Using PBEsol in VASP, we determine at which biaxial strain in the (001) plane the maximum zone-centre phonon frequency without LO shift of Ba2HfSe2S2 (I4/mmm) comes to 387.39 cm⁻¹, within 4.00 cm⁻¹. The data set covers the settings -1.2, 0, +1.2 and +2.4 % and no others.

At +1.2 %, the starting point, the result is 332.52 cm⁻¹. That lies too low. To learn which way the value moves, a second run is made at +2.4 %. It gives 307.04 cm⁻¹.

From the last two runs, a linear estimate places the target at roughly −1.4 %. The next run is at −1.2 %, the closest available setting, and yields 386.92 cm⁻¹. This meets the target within the tolerance, and the search stops after three runs.